Which of the crystals of three elements has the maximum zone-centre phonon frequency without LO shift we are after?

Among 12 crystals of three elements, we calculate the maximum zone-centre phonon frequency without LO shift of one candidate at a time with LDA in GPAW 26.7.0, looking for one within 20 cm⁻¹ of 238 cm⁻¹. Earlier calculations already give the mean nearest-neighbour distance of each candidate, as listed below.

| candidate | structure | mean nearest-neighbour distance (Å) |
|---|---|---|
| MnCrGe2 | Heusler | 2.5157 |
| SrTiO3 | cubic perovskite | 2.0905 |
| CoRuSi2 | P4/mmm | 2.4209 |
| AlCuPt | Imm2 | 2.5861 |
| SrZrN2 | R-3m | 2.3297 |
| ScAlSe3 | P3m1 | 2.4458 |
| BPSe4 | I-4 | 2.0708 |
| HfGeO4 | Cmmm | 1.9245 |
| TiTaGe2 | Amm2 | 2.6757 |
| BaNaAs | P-6m2 | 3.0119 |
| ZnSiN2 | R3m | 1.7666 |
| NaCdP | P6_3mc | 2.5930 |

The choice is guided by a pattern seen earlier in crystals of three elements. Those whose mean nearest-neighbour distance is larger mostly have a lower maximum zone-centre phonon frequency without LO shift.

1. The search begins with CoRuSi2, giving 474 cm⁻¹.
2. The value lies above the target. A crystal with a larger mean nearest-neighbour distance should help, so TiTaGe2 (2.6757 Å) is next, giving 320 cm⁻¹.
3. The result is above the target, so we turn to a crystal with a larger mean nearest-neighbour distance, namely BaNaAs (3.0119 Å), which gives 243 cm⁻¹.

So this is the crystal we set out to find, and it took three runs to get there.